Calculations with PBEsol in VASP 6.6.1 are used to find the biaxial strain in the (111) plane at which the maximum zone-centre phonon frequency without LO shift of Ca3SbN (Pm-3m) comes to 329 cm⁻¹, within 2 cm⁻¹. The available runs cover -3, -2, -1 and 0 % and nothing in between.

A first run at -3 % returns 350 cm⁻¹.

An extreme setting was tried first, and the result was too high. The settings on the far side of it do not exist, so the search turns to -1 %. This run gives 329 cm⁻¹.

This lies close enough to the target to end the search.